We calculate the minimum direct gap of 9 crystals that contain oxygen one by one with HSE06 in the unnamed plane-wave code until one lands within 0.10 eV of 6.76 eV. The structures are relaxed with PBE first and then used as they are. We have the mean atomic mass for all candidates in advance, as listed here.

| candidate | structure | mean atomic mass (u) |
|---|---|---|
| ZrHfTiO6 | Imm2 | 46.0 |
| ScInO3 | R3c | 41.6 |
| AlInO3 | P6_3/mmc | 38.0 |
| LiAuO | I4/mmm | 73.3 |
| RbBiO2 | C2/c | 81.6 |
| Sc2P3H3O9 | P6_3/m | 19.4 |
| SrZrO3 | I4/mcm | 45.4 |
| TiO2 | Pbca | 26.6 |
| TaVO5 | C2/m | 44.6 |

Earlier results show a trend within crystals that contain oxygen. A higher mean atomic mass mostly comes with a smaller minimum direct gap, which points to the next candidate.

The first calculation, for TiO2, returns a minimum direct gap of 3.89 eV.

The value undershoots, so we select Sc2P3H3O9, whose mean atomic mass of 19.4 u is lower. This gives 6.71 eV.

That value meets the target, which identifies this crystal and ends the search.